The pressure at which TaNbVN3 (P3m1) reaches the wanted change in volume per atom

For TaNbVN3 (P3m1), we want a change in volume per atom of -1.686 % (within 0.080 %) and ask which pressure gives it. Calculations with PBEsol in VASP 6.6.1 were used to find out. Our choice was restricted to the settings we could actually run, which were 2, 4, 6 and 8 GPa.

At 2 GPa, the result is -0.570 %.

The value from the first run, at the extreme setting, was too high. With only one direction left to go, we moved on to 4 GPa. This run gave -1.124 %.

Following a straight line through the two latest points, the target should be at roughly 6.0 GPa. At 6 GPa, the closest setting available, we get -1.663 %.

This is close enough to -1.686 %, and we are done after three runs.